# Search over biaxial strain in the (010) plane for a target minimum direct gap in HfSnO4 (Cmmm)

At which biaxial strain in the (010) plane does HfSnO4 (Cmmm) attain a minimum direct gap of 2.219 eV, within 0.020 eV? The question was addressed by a series of PBEsol calculations in GPAW. Calculations are available only at -0.8, 0, +0.8 and +1.6 %.

The first setting tested was +1.6 %, giving 1.821 eV. The first run was made at the extreme end of the available settings, and its result was too low. Only settings on one side therefore remain, and +0.8 % was taken next. It gave 1.963 eV. Joining the last two results by a straight line puts the target at roughly -0.64 %. At -0.8 %, the nearest available setting, the result was 2.233 eV. This is within the tolerance of the target, and the search was ended after three runs.